### Picking out one of the crystals of space group I-4m2 that contain phosphorus by its maximum zone-centre phonon frequency without LO shift

The question is which of 12 crystals of space group I-4m2 that contain phosphorus has a maximum zone-centre phonon frequency without LO shift of 431.8 cm⁻¹, within 6.0 cm⁻¹. The maximum zone-centre phonon frequency without LO shift is calculated for one candidate at a time with PBE in CP2K. Here are the values of volume per atom for the candidates, all from earlier calculations:

| candidate | volume per atom (Å³) |
|---|---|
| AlIn2P3 | 24.58 |
| In3SbP2 | 29.93 |
| AlGa2As2P | 22.83 |
| In3Sb2P | 33.19 |
| Al3AsP2 | 21.76 |
| Al2GaAs2P | 22.74 |
| GaIn2P3 | 24.67 |
| In5As2P3 | 27.93 |
| AlIn2AsP2 | 25.49 |
| AlGa2AsP2 | 21.90 |
| In3AsP2 | 27.68 |
| AlB2AsP2 | 15.34 |

The choice of candidates is guided by earlier results for crystals of space group I-4m2 that contain phosphorus, in which a larger volume per atom has mostly gone together with a lower maximum zone-centre phonon frequency without LO shift. Starting with In3SbP2, the calculation gives 288.8 cm⁻¹. The value falls short, so the next choice is GaIn2P3, whose volume per atom of 24.67 Å³ is smaller. Its result is 333.1 cm⁻¹. Being too low, this calls for a candidate with a volume per atom that is smaller. Al3AsP2, at 21.76 Å³, gives 433.5 cm⁻¹. That matches the target of 431.8 cm⁻¹, and the search ends after three runs.